**Which pressure brings the volume per atom of ZrHfN2 (P4/mmm) to its target value**

We have been determining, by calculation with PBEsol in VASP, which pressure gives ZrHfN2 (P4/mmm) a volume per atom of 11.45 Å³ to within 0.02 Å³. The set of settings we were able to run comprises 0, 3, 6 and 9 GPa and nothing else.

The first run, at 9 GPa, gave 11.22 Å³. Since pressure lowers the volume per atom, and the value found so far was too low, the search shifted to 3 GPa, where the result was 11.44 Å³. That is close enough to the target of 11.45 Å³, and no further runs were needed.